# Search among crystals that contain carbon by elastic constant C11

Calculations with PET-MAD-S 1.6 in UPET, done for one candidate at a time, are used to find which of 12 crystals that contain carbon has an elastic constant C11 of 432.5 GPa, within 10.0 GPa.

From earlier calculations, the formation energy of every candidate is already known, as listed below.

```
candidate          formation energy (eV/atom)
BaCd2TeC (P3m1)                         -0.10
InTl3C3 (P-6m2)                          1.40
GePb5C2 (R3m)                            0.79
La3YC (Pm-3m)                           -0.02
ZrHfCN (P-6m2)                          -1.42
Ti2SiC (R-3m)                           -0.83
TaSi4Ge4C (R3m)                          0.33
Ti3Ta2NbC6 (P3m1)                       -0.91
CsY2AsC (P4mm)                          -0.52
Na2Mg2CS (P4mm)                         -0.38
Zr2V2C3N (R-3m)                         -0.87
TiNbSiC (R3m)                           -0.70
```

For crystals that contain carbon, earlier results point to a trend: a higher formation energy mostly comes with a lower elastic constant C11. The choice of candidates follows it. For La3YC, the first candidate, the result is 71.3 GPa. This is too low, so a crystal with a lower formation energy comes next: ZrHfCN, whose formation energy is -1.42 eV/atom. It gives 431.2 GPa. ZrHfCN meets the target with 431.2 GPa, after two runs.